The aim is to find the biaxial strain in the (111) plane that brings the band gap of BaSnO3 (cubic perovskite) to 0.614 eV within 0.030 eV. We calculate this with PBEsol in CP2K 2026.2. We compute this quantity only at -3, -2, -1 and 0 %.

The first run, at −3 %, gives 0.774 eV. Because the first run sits at an extreme setting and its value exceeds the target, every remaining candidate lies on one side. The next run uses −2 % and yields 0.660 eV.

We continue in the same direction to −1 %, because the last step did not go far enough, and obtain 0.529 eV. Between −2 % and −1 %, two adjacent settings, the result passes through the target of 0.614 eV without either run landing within the tolerance. The better of the two is −2 %, at 0.660 eV. A linear estimate puts the crossing at roughly −1.6 %.